# Finding the biaxial strain in the (0001) plane at which ZnCd2Hg2Te5 (R3m) reaches a target volume per atom

The question here is at which biaxial strain in the (0001) plane the volume per atom of ZnCd2Hg2Te5 (R3m) reaches 35.44 Å³, within 0.05 Å³, and we answer it with PBE calculations in VASP. We're limited here, because the only settings available for a run are -0.75, 0, +0.75 and +1.5 %.

We start at −0.75 %, which gives 34.79 Å³. The value so far is too low, and since stretching a crystal usually gives it more volume, the next setting to try is 0 %, which gives 35.13 Å³. Following a straight line through the last two results lands us near +0.68 %. Running at the closest setting, +0.75 %, we get 35.47 Å³. That is close enough, and with three runs made the search is finished.